For NbAs (I4_1md), the pressure is to be found at which the maximum zone-centre phonon frequency without LO shift equals 289.5 cm⁻¹ within 2.0 cm⁻¹. Runs are made with PET-OMAD-S in UPET. No settings other than 0, 2.5, 5 and 10 GPa are available for runs.

A first calculation is made at 2.5 GPa, with the result 280.5 cm⁻¹.

Too low a value is obtained, and with one run alone the direction cannot be judged. A second run at 5 GPa gives 289.1 cm⁻¹. With this result inside the tolerance, the search is complete after two runs.